Question: at which strain along [001] under uniaxial stress does the density of FeNi7 (Cmmm) reach 8.826 g/cm³, within 0.010 g/cm³? I answer it with PET-OMat-S calculations in UPET 0.3.1. I can only run the calculations at -2.4, -1.2, 0, +1.2 and +2.4 %.

I start at 0 %, which gives 8.914 g/cm³. The value so far is too high. Since stretching a crystal usually lowers its density, I moved to +2.4 %, which gives 8.821 g/cm³. This is close enough to 8.826 g/cm³, and the search ends. From interpolation between the runs, 8.826 g/cm³ itself would fall at about +2.27 %.